For Pd (fcc), the task is to find the share of Pd replaced by Au at which the volume per atom comes to 14.583 Å³, give or take 0.100 Å³. The runs were done with PBEsol in VASP 6.6.1. One thing to be aware of is that the setting cannot be varied freely. Runs are possible at 0, 25, 50, 75 and 100 % and at no other values.

I started at 50 %, which gives 15.705 Å³.
That lies above the target, and from one run there is no way to know the right direction. So I checked 75 %, and it gives 16.318 Å³.
A linear estimate from the last two runs suggests 4 %. I ran the nearest available setting, 0 %, and got 14.523 Å³.
That is close enough to 14.583 Å³, so no further runs were needed.

Below are all the runs described above, listed in the order I made them.

| share replaced (%) | volume per atom (Å³) |
|---|---|
| 50 | 15.705 |
| 75 | 16.318 |
| 0 | 14.523 |